### Screening crystals that contain arsenic for Debye temperature

The target is a Debye temperature of 955 K, within 10 K, among 15 crystals that contain arsenic. Each candidate is calculated in turn with PET-MAD-S 1.6, using UPET.

Known values of mean atomic mass for all candidates are listed below.

```
candidate    structure  mean atomic mass (u)
B6AsP5              Cm                    25
NaHgAsS3            Cc                    66
In2AsP             R3m                    84
LuCuHgAs2         P3m1                   118
AlGa4As2P3         R3m                    55
Ga2In4As3P3         Cm                    76
In3TlAs3P         Amm2                   101
AlIn3Sb3As         R3m                   101
In3BiAs3P         Amm2                   101
AlIn4Sb3As2         Cm                   100
Al3As2P           Imm2                    44
K4HgAsP            R3m                    66
Al2In3As2P3         Cm                    64
Ag3AsSe4        Pmn2_1                    89
Tl2SnAs2S6         P-3                    79
```

For crystals that contain arsenic, earlier results show that the Debye temperature is mostly lower where the mean atomic mass is higher. This rule guides which candidate comes next.

Al3As2P comes first. Its Debye temperature is 423 K. Since the result falls short of the target, B6AsP5 follows, its mean atomic mass being lower at 25 u. The result is 950 K. That value meets the target of 955 K, so this crystal is the one looked for.